**Controlling the uniaxial stress of MgCdHg2Te4 (Pmm2) through the strain along [001] under uniaxial stress**

The question is at which strain along [001] under uniaxial stress the uniaxial stress of MgCdHg2Te4 (Pmm2) reaches 0.351 GPa, within 0.030 GPa. Calculations with PBE in VASP 6.6.1 provide the answer. Calculations are available only at -1.5, -0.75, +0.75 and +1.5 %, so the search is confined to these settings.

Starting at -0.75 %, the calculation gives -0.158 GPa.

Because more stretching needs more tensile stress, a result that is too low points to the side of the range where +0.75 % lies, and the run at that setting gave 0.164 GPa.

A linear estimate based on the two most recent runs places the target near +1.62 %, so the next calculation is made at +1.5 %, the closest available setting. It yields 0.334 GPa.

That result falls within the tolerance, which brought the search to an end.